Crystals of space group P-1 screened for a target density

From a set of 15 crystals of space group P-1, a crystal with a density of 1.73 g/cm³ (tolerance 0.09 g/cm³) is sought. The calculations are carried out with HSE06+D3(BJ) in the unnamed code, for one candidate at a time.

For all candidates, the mean atomic mass is available in advance, as shown below.

```
candidate         mean atomic mass (u)
H5C9SClO                         11.57
As2H2C9S2Cl2                     23.23
C4S3Cl4                          26.00
PTeH2C8F3                        20.91
PH13C16O2                         8.38
Te3C4N5                          41.74
PH2SeC8F3                        17.67
H5C9Cl                            9.91
PH2C8SF3                         14.54
SnAs2H22C16Br6F2                 20.41
H10C15O2                          8.23
Te2H3C4NO                        30.57
PH2C8OF3                         13.47
H5C5N3O                           8.79
V2O5                             25.98
```

In earlier results for crystals of space group P-1, those with a higher mean atomic mass have, for the most part, a higher density. The selection of candidates takes this into account. PH13C16O2 is taken as the starting candidate, and its density is found to be 1.46 g/cm³. Too low. The search turns to H5C9SClO, whose mean atomic mass of 11.57 u is higher, and finds 1.72 g/cm³. This lies within the tolerance around the target of 1.73 g/cm³, so this crystal is the one sought. The search required two runs.